We had 8 films with (001) faces and wanted one with a work function of 3.177 eV, give or take 0.080 eV. Each candidate took its own PBE+D3 calculation in CP2K 2026.2, one after the other. The table below gave the mean nearest-neighbour distance for every candidate, taken from earlier calculations.

```
candidate,crystal structure,film,mean nearest-neighbour distance (Å)
Ge5Pb(001),C2/m,9.8 Å,2.56
GeO2(001),I4_1/amd,6.8 Å,1.92
LiAg2(001),P2/m,6.7 Å,2.78
LaB12(001),Fm-3m,7.6 Å,1.76
MgCuO2(001),–,"8 Å, Cu at the surface",2.08
Sr2CuO3(001),Immm,12.7 Å,2.16
LaSi(001),Pnma,8.9 Å,2.78
CuAuSn2(001),Pnnm,8.6 Å,2.70
```

We relied on a trend from earlier results for films with (001) faces: a larger mean nearest-neighbour distance mostly came with a smaller work function. We picked GeO2(001) to start with, and it came out at 6.835 eV. To bring the value down, the next pick had a larger mean nearest-neighbour distance. It was LaSi(001), whose mean nearest-neighbour distance was 2.78 Å, and the result was 3.219 eV. That matched 3.177 eV, which made this the crystal we had been after.